**Screening crystals of space group Pmmn for a target mean nearest-neighbour distance**

This entry records a search among 9 crystals of space group Pmmn for one with a mean nearest-neighbour distance of 2.76 Å, within 0.04 Å. Candidates are calculated one after another with PBEsol, using the unnamed code. The candidates are listed below with their mean atomic mass, which is already known.

\begin{tabular}{lr}
\hline
candidate & mean atomic mass (u) \\
\hline
Au3Sb & 178.17 \\
CdSnSbI & 119.94 \\
OsB2 & 70.62 \\
Sr2CdWO6 & 56.75 \\
AlAg & 67.43 \\
Cu3Sn & 77.34 \\
Nb2CN & 52.96 \\
CdSnSbCl & 97.08 \\
CdSnSbBr & 108.20 \\
\hline
\end{tabular}

Candidates are picked using a trend seen in earlier results for crystals of space group Pmmn, where a higher mean atomic mass mostly goes with a larger mean nearest-neighbour distance.

Sr2CdWO6 is tried first and gives 2.07 Å. Since this lies below the target, the next candidate is CdSnSbI, with a higher mean atomic mass of 119.94 u. It gives 3.06 Å. The last two results, joined by a straight line, reach the target at a mean atomic mass of approximately 100.79 u. The next candidate is therefore CdSnSbCl (97.08 u), giving 3.00 Å. Too high, so Cu3Sn is chosen next for its lower mean atomic mass of 77.34 u. Its result is 2.60 Å. Search closed after four runs. On the evidence gathered, the wanted mean atomic mass should lie between 77.34 u and 97.08 u. None of the candidates not yet calculated falls in that window. Of those calculated, Cu3Sn came nearest, at 2.60 Å.